**Finding the strain along [100] under uniaxial stress that gives Ta2O5 (Cmmm) a chosen minimum direct gap**

I tried to determine the strain along [100] under uniaxial stress at which Ta2O5 (Cmmm) reaches a minimum direct gap of 3.261 eV, allowing a deviation of 0.006 eV. All runs were done with r2SCAN in VASP. Runs were possible only at -0.8, 0, +0.8 and +1.6 %, so I had to choose from these values.

I began with a run at −0.8 %, which gave 3.306 eV. The starting setting was already at the limit of the range, and the value was too high, so only one direction was left to search. The run with 0 % gave 3.277 eV. The straight line through the two most recent points meets the target at about +0.44 %, so I chose +0.8 % as the nearest possible setting. This gave 3.249 eV. So the search ended here. The settings 0 % and +0.8 % are next to each other, and their results bracket 3.261 eV without either being close enough. I report +0.8 % as the closest, with 3.249 eV. Drawing a straight line between the two results, I estimate that the target would be reached at about +0.46 %.